Determination of the biaxial strain in the (0001) plane at which MoS2 (P6_3/mmc) attains a specified effective hole mass

For MoS2 (P6_3/mmc), the biaxial strain in the (0001) plane is to be found at which the effective hole mass equals 0.64 mₑ within 0.01 mₑ. Runs are made with non-SCC DFTB+LJ in DFTB+ 25.1. Prior to these calculations, all structures were relaxed using PBE+D3(BJ). Runs are limited to the following settings: -1, 0, +1 and +2 %.

The search is begun at 0 %, where 0.68 mₑ is found. The value is above the target, and the direction of change is not yet known, so -1 % is tried next. It gives 0.74 mₑ. A straight line through the last two runs reaches the target at about +0.7 %. The nearest available setting, +1 %, gives 0.63 mₑ. With this result inside the tolerance, the search is complete after three runs.